Setting the volume per atom of Ba3Hf3Al2 (P-4m2) by pressure

The aim is the pressure at which the volume per atom of Ba3Hf3Al2 (P-4m2) comes to 24.7 Å³, within 0.2 Å³. The runs use PBEsol in VASP. The accessible settings are limited to 0, 1.5, 3 and 6 GPa.

The search starts at 0 GPa, which gives 27.8 Å³.

The value so far is too high. Since pressure lowers the volume per atom, the next run uses 1.5 GPa, which gives 26.8 Å³.

By a linear estimate the target lies at about 4.7 GPa. The run at 6 GPa, the nearest setting, gives 24.6 Å³.

This is within the tolerance, so the search ends.